## Pressure of La (Pm-3m) as a function of volume per atom

The aim is to find the volume per atom for which La (Pm-3m) has a pressure of 3.2 GPa, with a tolerance of 0.2 GPa. Each run is a calculation with BLYP in the unnamed plane-wave code. Calculations are available only at the following settings: 35.853, 37.482, 39.112, 42.371, 44.001 and 45.631 Å³.

The search begins with a run at 42.371 Å³. The result is -0.7 GPa. We know that a smaller volume means a higher pressure. With the value too low, the next run uses 35.853 Å³ and gives 3.1 GPa. Since this is within the tolerance, the search is complete.